# Volume per atom of V3Mn3Sn2 (Amm2) and the biaxial strain in the (001) plane required for a given value

Which biaxial strain in the (001) plane gives V3Mn3Sn2 (Amm2) a volume per atom of 14.802 Å³, to a tolerance of 0.030 Å³? Runs with SevenNet-l3i5 in SevenNet 0.13.0 settle the question. Results can be obtained at -1.6, -0.8, 0, +0.8 and +1.6 % and at no other setting.

A first run at +0.8 % gives 14.685 Å³. Given that stretching a crystal usually gives it more volume, a value that is too low points towards +1.6 %. The run at that setting gives 14.819 Å³. That result lies within the tolerance, and the search is complete. The runs, interpolated, put exactly 14.802 Å³ at a setting of about +1.499 %.